## Finding a crystal with a given density among crystals of space group C2/m

The search covers 13 crystals of space group C2/m. Sought: a density of 6.537 g/cm³ within 0.200 g/cm³, calculated with r2SCAN in the unnamed plane-wave code, one candidate per run.

Each candidate's mean atomic mass is already available:

```
candidate  mean atomic mass (u)
NbAs2                     80.92
O                         16.00
Bi                       208.98
Al3Cu2                    41.61
Mo5SnO12                  43.91
P                         30.97
Te                       127.60
Te3As2                   106.53
In2Se3                    93.31
Nb2O5                     37.97
Zn                        65.38
HgC2S2N2                  45.25
Mg2C3                     16.93
```

Among crystals of space group C2/m, those with a higher mean atomic mass have mostly had a higher density in earlier results. The choice follows this trend.

Starting with P, the density comes out as 1.789 g/cm³.

A higher mean atomic mass should raise the result. Candidate Te3As2 (106.53 u) gives 5.741 g/cm³.

A linear estimate through the last two points gives a mean atomic mass of about 121.75 u. Candidate Te (127.60 u) is nearest and gives 6.480 g/cm³.

That matches the target within tolerance. The search ends with this crystal.